# Matching a target density in Ga6In6TeSe9S2 (P31m) by varying the biaxial strain in the (0001) plane

The biaxial strain in the (0001) plane is sought at which the density of Ga6In6TeSe9S2 (P31m) reaches 5.13 g/cm³, within 0.02 g/cm³. This is answered by calculations with PET-MAD-S 1.6+D3(BJ) in UPET. No settings other than 0, +1.2, +2.4 and +3.6 % can be used for the runs.

The starting point is 0 %. There, 5.16 g/cm³ is found. The present value is too high. The side to search is set by a known relation: stretching a crystal usually lowers its density. Accordingly +2.4 % is used. It yields 5.00 g/cm³. Since the target falls between the results at 0 % and +2.4 %, +1.2 % is used next. This gives 5.08 g/cm³. Between 0 % and +1.2 %, no further settings are available. The target of 5.13 g/cm³ falls between their results, but neither is within the tolerance. The closer value, 5.16 g/cm³, is given by 0 %. By a straight line between the two results, the target would be reached at about +0.5 %.